Searching among crystals that contain lead for a target heat capacity at 300 K

Which of 15 crystals that contain lead has a heat capacity at 300 K of 24.2 J/(K·mol of atoms), within 0.1 J/(K·mol of atoms)? To find out, the heat capacity at 300 K was calculated for one candidate after another with PET-OMAD-S in UPET 0.3.1. Values of the volume per atom from earlier calculations are available for all the candidates and are listed in the table.

```
candidate	volume per atom (Å³)
YAuPb (half-Heusler)	25.5
SiPb2 (fluorite)	28.4
SrPbF4 (P4/mmm)	16.5
Mg3PbS4 (Pm-3m)	20.0
SrPb3Se4 (Pm-3m)	28.8
NaPb3 (Cu3Au type)	28.6
MgPb2Se3 (P-3m1)	25.7
BaPb3F8 (Pm-3m)	17.7
Pb3Te2S (P-3m1)	30.7
SrPb3Te4 (Pm-3m)	34.2
GePbTeSe (R3m)	27.3
CaPb (P4/mmm)	28.6
Sc3PbB (Pm-3m)	19.8
Sr3PbO (Pm-3m)	26.8
CdPb2Te3 (P-3m1)	31.1
```

In earlier results for crystals that contain lead, the volume per atom and the heat capacity at 300 K mostly rise together, with a larger volume per atom going with a higher heat capacity at 300 K, and this guided the choice.

For the first candidate, CaPb, the heat capacity at 300 K is 24.7 J/(K·mol of atoms). As this is too high, a crystal with a smaller volume per atom was needed, and MgPb2Se3, at 25.7 Å³, gives 24.8 J/(K·mol of atoms). For MgPb2Se3 the value went the wrong way, which shows that the volume per atom does not decide everything. The search carries on from here. Since the result is too high, I moved to Mg3PbS4, whose volume per atom is smaller at 20.0 Å³, and this gives 24.4 J/(K·mol of atoms). A linear estimate based on the last two results suggests a volume per atom of about 17.2 Å³. Of the remaining crystals, BaPb3F8 (17.7 Å³) lies nearest to this, and its result is 25.4 J/(K·mol of atoms). The rule of thumb does not work for BaPb3F8, whose result moved away from the target. The volume per atom is evidently not the whole story, and the search goes on. Since the result is too high, I moved to SrPbF4, whose volume per atom is smaller at 16.5 Å³, and this gives 24.2 J/(K·mol of atoms). The result is within the tolerance of the target, which means this is the crystal being looked for. The search took five runs.